## HfPtS4 (P2/m): reaching a set volume per atom by adjusting biaxial strain in the (001) plane

The aim of this search is the biaxial strain in the (001) plane that brings the volume per atom of HfPtS4 (P2/m) to 20.24 Å³ within 0.04 Å³. All runs use PBE+D3(BJ) in VASP 6.6.1. I can only run calculations at the following settings: -0.8, 0, +0.8 and +1.6 %.

My first calculation was at 0 %. The result is 19.74 Å³. The value so far was too low. Since stretching a crystal usually gives it more volume, I moved to +1.6 %, on the side this points to, and obtained 20.23 Å³. This meets the target within the tolerance, so I concluded the search after two runs.